I wanted to find, among 10 crystals of two elements, one with a density of 5.918 g/cm³ give or take 0.100 g/cm³. Each candidate was calculated in turn with vdW-DF-cx in VASP 6.6.1. I started from the mean atomic mass, which is known for all candidates:

```
candidate	structure	mean atomic mass (u)
BeTe	rock salt	68
AlN	wurtzite	20
RhSe2	rutile	87
HgSe	zinc blende	140
ZrMo2	cubic Laves	94
NbSe2	R3m	84
CuSn	R-3m	91
Al2Pt	antifluorite	83
Pt3Rh	Cu3Au type	172
ScSe	NiAs type	62
```

Among crystals of two elements, a higher mean atomic mass has mostly gone with a higher density in earlier results. I relied on that when picking candidates.

The first run, on RhSe2, gives 7.066 g/cm³. Since the value is too high, the next choice is Al2Pt, whose mean atomic mass is lower at 83 u. The result is 8.016 g/cm³. That result for Al2Pt goes against the trend, so the mean atomic mass alone doesn't decide it. I continued from this point. With the value too high, the next candidate is ScSe, with a lower mean atomic mass (62 u). It yields 5.114 g/cm³. Fitting a straight line to the last two results, the target should be at a mean atomic mass of roughly 68 u. The closest remaining candidate is BeTe (68 u), which gives 5.938 g/cm³. That matches 5.918 g/cm³, so this is the crystal I was after, found in four runs.